### Selection of a crystal from crystals of space group I4/mmm by its density

This section identifies a crystal among 13 crystals of space group I4/mmm whose density equals 13.30 g/cm³ within 0.40 g/cm³. Each candidate is calculated in turn with PBEsol in VASP.

The table below lists the mean atomic mass, which we know in advance for all candidates.

| candidate | mean atomic mass (u) |
|---|---|
| Mn3Sn | 71 |
| Hf2VN3 | 75 |
| K3Ru2Br10O | 71 |
| Ga4Pt | 95 |
| Mn3Al | 48 |
| Hf2Ru3N5 | 73 |
| Mg3Zn2O5 | 28 |
| CuPt2 | 151 |
| TiMn2Ga5 | 63 |
| Al2Os | 81 |
| K4Br2O | 47 |
| Cu3Ir | 96 |
| SrRu2As2 | 88 |

The choice follows a trend from earlier results: among crystals of space group I4/mmm, a higher mean atomic mass mostly comes with a higher density. The search begins with TiMn2Ga5, which yields 7.55 g/cm³. This is too low, so we turn to a crystal with a higher mean atomic mass: Ga4Pt, with a mean atomic mass of 95 u, gives 8.73 g/cm³. A higher mean atomic mass should raise the result, so we calculate CuPt2, with 151 u, and find 18.14 g/cm³. Since the result is too high, the next candidate has a lower mean atomic mass. Cu3Ir (96 u) gives 13.06 g/cm³. The crystal thus meets the target of 13.30 g/cm³, and no further candidate is needed.